Target: a lattice parameter a of 6.0583 Å for BiSe (rock salt), within 0.0060 Å, reached by adjusting the pressure. Each run is a PBE+D4 calculation in VASP 6.6.1. Only the settings 0, 1, 2 and 3 GPa can be used for runs.

A first run at 0 GPa gives 6.0721 Å.
The value so far is too high. Since pressure usually shortens the lattice parameters, 1 GPa was run next. It gave 6.0405 Å.
No available setting satisfies the tolerance. 0 GPa and 1 GPa are neighbours whose results enclose 6.0583 Å, but neither is close enough. 0 GPa is the closest, with 6.0721 Å. Linear interpolation between them gives about 0.4 GPa.